The question addressed here is which of 10 crystals that contain titanium has a formation energy of -0.608 eV/atom, within 0.100 eV/atom. The formation energy is calculated for one candidate at a time with r2SCAN in the unnamed plane-wave code.

Earlier calculations provide the volume per atom of each candidate, as listed in the following table.

| candidate | volume per atom (Å³) |
|---|---|
| ZrTiMo2Si4 (Pmm2) | 15.69 |
| Zr3TiN4 (I4/mmm) | 11.50 |
| Sr2TiNbO6 (I4/m) | 12.51 |
| ZrTi2WGe4 (I-4m2) | 17.84 |
| HfTi5W2C8 (C2/m) | 10.46 |
| BaSrTi2O6 (Fm-3m) | 12.35 |
| TiSnP2N6 (Imm2) | 13.31 |
| Ti2AlC (R3m) | 13.86 |
| TiAl2Ag (P-6m2) | 16.29 |
| TiTaRhRu (P4mm) | 15.12 |

In crystals that contain titanium, a larger volume per atom has usually been associated with a higher formation energy. This observation, limited to crystals that contain titanium, guides the order in which candidates are examined.

For HfTi5W2C8, the first candidate, the formation energy is found to be -0.802 eV/atom. Since the value falls short of the target, the search turns to a crystal with a larger volume per atom, namely Zr3TiN4 (11.50 Å³). The result is -1.898 eV/atom. Against the expectation from the rule of thumb, Zr3TiN4 gives a value further from the target. The volume per atom is therefore not the sole factor, and the search proceeds. As the result is too low, Ti2AlC is chosen next, its volume per atom of 13.86 Å³ being larger. It produces -0.803 eV/atom. A linear estimate from the last two results puts the target near a volume per atom of 14.28 Å³. Of the candidates still available, TiTaRhRu, at 15.12 Å³, is closest, and its calculation yields -0.607 eV/atom. The value lies within the tolerance of the target, and the crystal sought has been identified after four runs.